Suppose we need the volume per atom of HfB2 (P6/mmm) to be 9.44 Å³, within 0.02 Å³. Calculations with PBEsol in the unnamed code tell us which uniaxial strain along x achieves this. Calculations are available only at the following settings: -3, -2.5, -2, -1.5, -1, -0.5, 0, +1, +2 and +3 %.

Starting at 0 %, the result is 9.73 Å³. The value so far is too high. Since stretching a crystal usually gives it more volume, the next setting to try is -1 %, which gives 9.63 Å³. Drawing a straight line through the two most recent results, the target lies at roughly -2.90 %. At the nearest setting, -3 %, the result is 9.44 Å³. With that, the target is met within the tolerance, and the search ends.